To find the strain along [001] under uniaxial stress that brings the band gap of K2MgHfO4 (C2/m) to 3.65 eV (tolerance 0.01 eV), we ran a series of PBEsol calculations in VASP. Only the settings -2, -1, 0, +1 and +2 % are accessible in the present set of runs.

Starting from 0 %, we obtain 3.72 eV. To establish a direction after this too-high value, we calculated at +1 %, obtaining 3.76 eV. At -2 %, the setting closest to the linear estimate of -1.8 %, the result is 3.65 eV. Since this result is within the tolerance, no further runs were needed. In total, the search took three runs.